We search for the biaxial strain in the (001) plane that brings the density of ZnSe (zinc blende) to 5.44 g/cm³. The tolerance is 0.01 g/cm³. All runs use PBEsol in Quantum ESPRESSO 7.5. Runs are possible only at -2.4, -1.6, -0.8 and 0 %.

The first run, at 0 %, gives 5.37 g/cm³. So far the result is too low. Since stretching a crystal usually lowers its density, the next run uses -0.8 %. The result is 5.41 g/cm³. A straight line through the last two runs reaches the target at about -1.40 %. The nearest available setting is -1.6 %. It gives 5.45 g/cm³. This is close enough to the target of 5.44 g/cm³. The search is complete.